Which thickness of a film with (110) faces gives MoSiGe (I4mm) a density of states near the Fermi level of 0.731 states/eV per atom, within 0.004 states/eV per atom? Calculations with PBE in Quantum ESPRESSO will tell us. Our options for the calculation are 4.6, 6.9, 9.3 and 11.6 Å. Any answer has to be one of these.

The first run, at 9.3 Å, gives 0.580 states/eV per atom. Since the value is below the target and one run doesn't show the direction, we add a second run at 11.6 Å, which gives 0.578 states/eV per atom. Since that was the wrong way, the next setting is 6.9 Å, on the other side, with 0.733 states/eV per atom. Close enough to 0.731 states/eV per atom, and the search ends after three runs.